**Identification of a crystal with a specified density among crystals of three elements**

Which of 13 crystals of three elements has a density of 5.46 g/cm³, within 0.40 g/cm³? Candidates were calculated one at a time using PET-OMat-S in UPET 0.3.1. For all candidates, the mean atomic mass was available beforehand, as listed below.

```
candidate  structure  mean atomic mass (u)
Cu3Ag3Sn2     P2_1/m                    94
ZnBeS2           R3m                    35
TaRu6W        P4/mmm                   121
Li2MgIn      Heusler                    38
ZrVSi4          F222                    42
Li5AsO         F-43m                    18
TiAl2Co2      I4/mmm                    44
FeCo6Pt       P4/mmm                    76
CuAu2Sn         P3m1                   144
TiSi6C7          R3m                    21
Hf5SnN6         C2/m                    91
KLiS2           P3m1                    28
Ba3GeO5       I4/mcm                    63
```

The candidates were ordered using a trend found in earlier results for crystals of three elements: those with a higher mean atomic mass mostly had a higher density. The search started with TiSi6C7, which gave 3.27 g/cm³. To bring the value up, a higher mean atomic mass was needed. ZrVSi4, at 42 u, was calculated and returned 4.77 g/cm³. Drawing a straight line through the last two points gave a mean atomic mass of about 52 u. TiAl2Co2, with 44 u, was nearest among those left and yielded 5.44 g/cm³. The requirement was met, and no further crystals were examined.